K2Se (antifluorite): finding the pressure that gives the wanted volume per atom

Which pressure brings the volume per atom of K2Se (antifluorite) to 30.5 Å³, give or take 0.7 Å³? The calculations below, done with PBEsol in the unnamed plane-wave code, settle it. The available runs are at -2, -1, 0, 0.3, 0.7, 1.5, 3, 5, 7.5 and 10 GPa, and computing at any other setting was not possible.

I began at −1 GPa and got 39.3 Å³. So far the result is too high, and pressure lowers the volume per atom. That points to 0.7 GPa, and running it gave 35.4 Å³. From a linear estimate through the last two runs, the target should be near 2.84 GPa. The closest available setting, 3 GPa, gives 32.3 Å³. Based on a straight line through the previous two runs, about 4.34 GPa should do it. Running at 5 GPa, the nearest option, gives 30.4 Å³. With that, the target is met within tolerance and no further runs are needed.